**Biaxial strain in the (0001) plane needed for a chosen in-plane stress in Ti4TaC5 (R-3m)**

Target: an in-plane stress of 7.707 GPa for Ti4TaC5 (R-3m), within 0.800 GPa. I vary the biaxial strain in the (0001) plane and calculate with PET-MAD-S 1.6, using UPET 0.3.1. Only -1.5, -0.75, +0.75 and +1.5 % can be computed, so I stay with those.

Starting point +0.75 %. Result: 3.635 GPa.

So far the result is too low. I know that more stretching needs more tensile stress. That points to +1.5 %, and there I got 7.199 GPa. This result is within the tolerance, so no further runs are needed.